## Minimum direct gap of SiC (zinc blende) as a function of strain along [111] under uniaxial stress

Below, the strain along [111] under uniaxial stress is varied for SiC (zinc blende) until its minimum direct gap lies within 0.020 eV of 4.293 eV. The calculations were done in GPAW 26.7.0 with LDA. Calculations are available only at the following settings: 0, +1.5, +3 and +4.5 %.

At 0 %, the first run gives 4.526 eV.
With the first run at the edge of the range and its value too high, there is just one direction left. We continue with +3 % and obtain 4.287 eV.
This is within the tolerance, so the search stops here.
An interpolation between the runs suggests that exactly 4.293 eV corresponds to about +2.92 %.